The aim here is to find the strain along [0001] under uniaxial stress that gives AlIn6Sb7 (R3m) a density of 5.470 g/cm³, within 0.006 g/cm³. I ran the calculations with r2SCAN in VASP 6.6.1. The available settings are -2, -1, 0, +1 and +2 %. No runs are possible between or beyond these values.

At +2 %, the first run gave 5.348 g/cm³. The value so far is too low. Since stretching a crystal usually lowers its density, I moved to 0 %, which gave 5.410 g/cm³. A straight line through the last two runs reaches the target at about -1.9 %. The nearest setting available is -2 %, and it gave 5.469 g/cm³. Since this lies within the tolerance, no further runs were needed. The search took three runs in total.